This page tracks a search among 9 crystals that contain lead. The goal is a maximum zone-centre phonon frequency without LO shift of 273 cm⁻¹, give or take 6 cm⁻¹. Candidates are calculated one by one with PET-OMAD-S in UPET.

We already have volumes per atom for all candidates from earlier calculations. They are listed below.

| candidate | volume per atom (Å³) |
|---|---|
| CsPbF3 (cubic perovskite) | 22.327 |
| GeSnPb2 (P-4m2) | 34.801 |
| ZnSnPbS3 (I4mm) | 22.403 |
| Ge2SnPb (P-4m2) | 30.102 |
| SnPbSe2 (R-3m) | 27.383 |
| Sn2Pb5Se2S5 (R3m) | 25.891 |
| Ge2Pb (P-3m1) | 28.571 |
| Ge11Pb (P3m1) | 24.177 |
| Ge4PbC3 (P3m1) | 16.119 |

Among crystals that contain lead, a larger volume per atom mostly goes with a lower maximum zone-centre phonon frequency without LO shift. This comes from earlier results. It helps us pick the next candidate.

Candidate 1 is ZnSnPbS3. It gives 322 cm⁻¹. Since the value is too high, we look for a larger volume per atom. Sn2Pb5Se2S5 has 25.891 Å³. It gives 218 cm⁻¹. The last two results suggest, by a straight line, a volume per atom of about 24.046 Å³. Among those left, Ge11Pb is nearest with 24.177 Å³. It yields 273 cm⁻¹. The result is close enough to the target. So this crystal is the one we wanted.